The aim is to find the pressure that gives Al (fcc) a density of 2.91 g/cm³, to within 0.01 g/cm³. Runs with r2SCAN in VASP settle the question. Runs are available only at the following settings: 0, 3, 6 and 9 GPa.

At 0 GPa, the starting point, the result is 2.82 g/cm³. So far the result is too low. It is known that pressure raises the density, which points the search toward 6 GPa. That run gives 2.99 g/cm³.

A straight line through the last two runs reaches the target at about 3.2 GPa. The nearest available setting is 3 GPa, which gives 2.91 g/cm³. This is close enough to 2.91 g/cm³, so no further runs are needed.